To find the biaxial strain in the (001) plane for which the density of HfCo2Si2 (I4/mmm) equals 9.06 g/cm³ within 0.03 g/cm³, we run a series of PBEsol calculations in VASP. We can run calculations at -2.4, -1.2, 0, +1.2 and +2.4 %, and at no other settings.

At +2.4 %, the starting point, the result is 8.80 g/cm³. It is well established that stretching a crystal usually lowers its density. With the current value too low, the sensible next choice is +1.2 %, and it yields 8.91 g/cm³.

A linear estimate through the two most recent results points to about -0.4 %. At 0 %, the nearest setting available, we get 9.04 g/cm³. This is close enough to the target of 9.06 g/cm³, within the tolerance, and the search ends after three runs.